Using PBEsol in VASP, we search for the share of Te replaced by S at which Cd4Te3Se (Amm2) has a lattice parameter b of 8.35 Å, to within 0.04 Å. Calculations are available only at 0, 33.3, 66.7 and 100 %.

A first run at 33.3 % returns 8.82 Å. This is above the target, and a single run does not show which way to move, so a second run is made at 66.7 %. It gives 8.58 Å. A straight line through the last two runs reaches the target at about 99 %. The nearest available setting, 100 %, gives 8.35 Å. With this, the search for 8.35 Å is complete after three runs.

All runs are collected in the table below, in the order of execution.

| share replaced (%) | b (Å) |
|---|---|
| 33.3 | 8.82 |
| 66.7 | 8.58 |
| 100 | 8.35 |